The goal is to find, among 10 crystals that contain barium, one with a band gap of 3.439 eV to within 0.100 eV. We compute the band gap candidate by candidate, using rev-vdW-DF2 in Quantum ESPRESSO. Before any of these calculations, the crystal structures had been relaxed with PBEsol, which is another method.

Here is the mean atomic mass of each candidate, which is already known:

```json
[
  {"candidate": "BaHgP", "structure": "P6_3/mmc", "mean atomic mass (u)": 123},
  {"candidate": "BaClF", "structure": "P4/nmm", "mean atomic mass (u)": 64},
  {"candidate": "BaTiO3", "structure": "Amm2", "mean atomic mass (u)": 47},
  {"candidate": "BaTiO3", "structure": "cubic perovskite", "mean atomic mass (u)": 47},
  {"candidate": "BaTiO3", "structure": "P6_3/mmc", "mean atomic mass (u)": 47},
  {"candidate": "BaAgP", "structure": "P6_3/mmc", "mean atomic mass (u)": 92},
  {"candidate": "BaTiO3", "structure": "R3m", "mean atomic mass (u)": 47},
  {"candidate": "BaInP", "structure": "P6_3/mmc", "mean atomic mass (u)": 94},
  {"candidate": "Ba3ZrHf2O9", "structure": "P4/mmm", "mean atomic mass (u)": 67},
  {"candidate": "BaAg2GeSe4", "structure": "I222", "mean atomic mass (u)": 93}
]
```

Earlier results for crystals that contain barium show that those with a higher mean atomic mass mostly have a smaller band gap, so we use that to choose.

The first candidate is BaClF, and it gives 5.296 eV.

The value is too high. A crystal with a higher mean atomic mass is taken next, BaAgP (92 u), and gives 0.000 eV.

If the change between the last two results were linear, the target would sit at a mean atomic mass of about 74 u. Among those left, Ba3ZrHf2O9 is closest at 67 u. It gives 3.389 eV.

Here we have it: this crystal is the one we wanted.